Here the search is over 15 crystals that contain silicon for a maximum zone-centre phonon frequency without LO shift of 456 cm⁻¹, allowing 20 cm⁻¹. The calculations are done one at a time with PET-OMat-S in UPET 0.3.1. Here is the mean nearest-neighbour distance for each candidate, taken from earlier calculations:

```
candidate	mean nearest-neighbour distance (Å)
Si5GeN8 (I-4)	1.7582
ZrTi2WSi4 (Pm)	2.5095
Si3Sn3C2 (P3m1)	2.1933
Zr2Hf4SiGeO16 (P-4m2)	1.8760
Ti3SiN2 (Amm2)	2.1020
Ti2NiIrSi2 (P2_1/m)	2.4306
ZrTi2WSi4 (Pmmm)	2.5871
ZrHfTi2Si4 (Pm)	2.5385
ZrNbV2Si4 (Pmm2)	2.5359
SiSn3C2 (Cm)	2.0880
TiMoSi (I4_1md)	2.4530
NbNiSi2 (Pmm2)	2.4164
CoIrRuSi6 (Imm2)	2.3333
Co2Ni2Si3Ge (Pm)	2.2941
Al8Si5B (R-3m)	2.4408
```

In crystals that contain silicon, the mean nearest-neighbour distance and maximum zone-centre phonon frequency without LO shift have tended to move in opposite directions in earlier results: a larger mean nearest-neighbour distance mostly means a lower maximum zone-centre phonon frequency without LO shift. That guides the search. First up is TiMoSi, and its maximum zone-centre phonon frequency without LO shift is 394 cm⁻¹. That falls short, so the next candidate is NbNiSi2, with a smaller mean nearest-neighbour distance of 2.4164 Å. Its result is 442 cm⁻¹. This crystal matches the target within tolerance, which ends the search.